To find the strain along [001] under uniaxial stress that brings the density of FeNiPt2 (P4/mmm) to 15.876 g/cm³ (within 0.010 g/cm³), a series of PBEsol calculations was run in VASP 6.6.1. Only the following settings can be checked: -2, -1, 0, +1 and +2 %.

The first run, at 0 %, gives 15.904 g/cm³. Current result: too high. It is known that stretching a crystal usually lowers its density. That points to +1 %, which gives 15.852 g/cm³. Between 0 % and +1 %, which are adjacent settings, the results straddle the target of 15.876 g/cm³. Neither falls within tolerance, so the search stops with no setting found. +1 % comes closest with 15.852 g/cm³, and a straight line between the two results gives roughly +0.5 %.